## Finding the biaxial strain in the (001) plane that gives ZrO2 (P4_2/nmc) the band gap we want

The question here is at which biaxial strain in the (001) plane the band gap of ZrO2 (P4_2/nmc) reaches 5.78 eV, within 0.04 eV. We'll answer it with HSE06 calculations in VASP. The structures themselves were relaxed beforehand with PBE. We can only run it at -1.5, 0, +1.5 and +3 %, so those are the settings to pick from.

Starting at 0 %, we get 5.68 eV. That's too low, and from one run we can't tell which way to go, so we try +1.5 %. It gives 5.38 eV. The last step went the wrong way, so we try -1.5 %, on the other side. It gives 5.81 eV. This result meets the target within the tolerance, and with three runs made, we're finished. To hit 5.78 eV exactly, interpolation between the runs suggests about -1.15 %.